Target density of Pb6Te3Se2S (C2) and the corresponding biaxial strain in the (100) plane

A density of 7.530 g/cm³, within 0.010 g/cm³, was sought for Pb6Te3Se2S (C2) by varying the biaxial strain in the (100) plane. All runs were performed with PBE in VASP 6.6.1. Results can be obtained at 0, +0.8, +1.6 and +2.4 %, and at no other settings.

The search was begun at 0 %, where 7.747 g/cm³ was obtained. Because stretching a crystal usually lowers its density, a value that is too high indicates on which side the next setting should lie. Accordingly, +0.8 % was tried, with a result of 7.674 g/cm³. By a linear estimate, the target is reached at about +2.38 %. The run at the nearest setting, +2.4 %, yielded 7.535 g/cm³. This result is within the tolerance, so the search was concluded.